# Finding the biaxial strain in the (0001) plane that gives Mg2ZnO3 (P-3m1) a chosen band gap

Using PBEsol in VASP, I searched for the biaxial strain in the (0001) plane at which Mg2ZnO3 (P-3m1) has a band gap of 3.098 eV, with a tolerance of 0.008 eV. Only a fixed set of settings was available for the calculations, namely -0.75, 0, +0.75 and +1.5 %, so the answer has to be one of these.

The first run, at +1.5 %, gives 2.927 eV.

The first run used the setting at one end of the available range, and the value it gave was too low. This meant that only the settings on one side of it were left to try, so the next run used +0.75 %, which gave 2.986 eV.

A linear estimate from the last two runs puts the target at roughly -0.67 %, so the next run was at -0.75 %, the closest setting available. It gives 3.095 eV.

This is within the tolerance: -0.75 % gives 3.095 eV, so three runs were enough to reach 3.098 eV.